Task: find the strain along [010] under uniaxial stress at which the uniaxial stress of Y4AsClO4 (P2/m) reaches 0.6 GPa, within 0.1 GPa. We answer this with MACE-MPA-0+D3(BJ) calculations in MACE 0.3.16. Only the settings -1, -0.5, +0.5 and +1 % can be used for the runs.

At -1 %, the first run gives -1.2 GPa. So far the result is too low. We use a known fact here: more stretching needs more tensile stress. This points to -0.5 %, which gives -0.6 GPa. A straight line through the last two points crosses the target near +0.50 %. The closest setting we can run is +0.5 %. It gives 0.6 GPa. This is close enough to 0.6 GPa. We stop after three runs.